## Effective hole mass across crystals that contain tellurium

We look for a crystal among 8 crystals that contain tellurium with an effective hole mass of 2.59 mₑ. A deviation of up to 0.09 mₑ is accepted. Each candidate is calculated separately with VASP at the revTPSS level. All calculations start from structures relaxed with PBE. The minimum direct gap of every candidate is already known from earlier calculations. Here they are.

<table>
<tr><th>candidate</th><th>structure</th><th>minimum direct gap (eV)</th></tr>
<tr><td>Li2SnTeO6</td><td>R3</td><td>2.014</td></tr>
<tr><td>Cd6HgTe7</td><td>R3m</td><td>0.394</td></tr>
<tr><td>Li2ZrTeO6</td><td>R3</td><td>3.389</td></tr>
<tr><td>Cd3TeSeS</td><td>Imm2</td><td>0.623</td></tr>
<tr><td>Li2GeTeO6</td><td>R3</td><td>2.015</td></tr>
<tr><td>ZnCdTe2</td><td>R3m</td><td>0.830</td></tr>
<tr><td>Pb3TeSeS</td><td>Cm</td><td>0.600</td></tr>
<tr><td>Zn7Te5Se2</td><td>R3m</td><td>0.710</td></tr>
</table>

We pick candidates using earlier results for crystals that contain tellurium. In that group, minimum direct gaps and effective hole masses mostly rise together.

We start with Pb3TeSeS. The result is 0.26 mₑ. Below target. The next choice is Li2ZrTeO6, with a larger minimum direct gap of 3.389 eV. Its result is 2.58 mₑ. Result: Li2ZrTeO6 gives 2.58 mₑ, which meets the target.